The question is which of 13 crystals of space group R3c has a density of 6.0 g/cm³, within 0.2 g/cm³. The density is calculated for one candidate at a time with SevenNet-l3i5 in SevenNet. For all candidates the mean atomic mass is known in advance, as shown in the following table.

```
candidate  mean atomic mass (u)
PbGeO3                     65.6
ScAlO3                     24.0
GaBiO3                     65.3
TiIrO3                     57.6
CdTiO3                     41.7
Ag3AsSe3                   90.8
VFeO3                      31.0
ZnSiO3                     28.3
LuAlO3                     50.0
ScGaO3                     32.5
ScInO3                     41.6
Na3AsSe3                   54.4
LiNbO3                     29.6
```

The choice of candidates is guided by earlier results for crystals of space group R3c, in which a higher mean atomic mass has mostly gone together with a higher density.

The search begins with LiNbO3, for which the density is 4.4 g/cm³. The result is too low, so a crystal whose mean atomic mass is higher comes next. That is ScInO3 (41.6 u), which gives 5.5 g/cm³. The last two results, joined by a straight line, suggest a mean atomic mass of about 47.1 u. That makes LuAlO3 the next choice, with 50.0 u, and it returns 8.0 g/cm³. A straight line through the last two results puts the target at a mean atomic mass of about 43.3 u. Of the remaining candidates, CdTiO3 comes closest at 41.7 u, and it gives 5.9 g/cm³. This crystal fits the requirement, so no further candidates need to be checked.